The aim is the biaxial strain in the (001) plane at which the maximum zone-centre phonon frequency without LO shift of GeSnO4 (Cmmm) comes to 811.68 cm⁻¹, within 4.00 cm⁻¹. The runs use PBEsol in VASP 6.6.1. No setting other than -2, -1, 0, +1 and +2 % can be run.

The first run, at 0 %, gives 773.55 cm⁻¹. The value lies below the target. With one point the direction is unknown, so a second run follows at +1 %, giving 755.46 cm⁻¹. The linear estimate from the last two runs is about -2.1 %. The closest setting available is -2 %, which gives 810.85 cm⁻¹. This matches the target within the tolerance. The search ends here, after three runs.